Mean nearest-neighbour distance of CdSe (zinc blende) as a function of biaxial strain in the (110) plane

The aim is to find the biaxial strain in the (110) plane at which the mean nearest-neighbour distance of CdSe (zinc blende) reaches 2.6401 Å, within 0.0008 Å. This is determined with PBEsol calculations in GPAW 26.7.0. Runs are available at 0, +0.8, +1.6 and +2.4 % and at no intermediate or further settings.

The first run, at 0 %, gives 2.6298 Å.

So far the result is too low. From physics, stretching a crystal usually moves its atoms apart. Accordingly, +0.8 % was run next, and it gave 2.6348 Å.

A linear estimate based on the last two runs gives +1.65 %. This is rounded to the nearest available setting, +1.6 %, which gives 2.6401 Å.

This meets the target within the tolerance. The search stops here, with three runs made in total.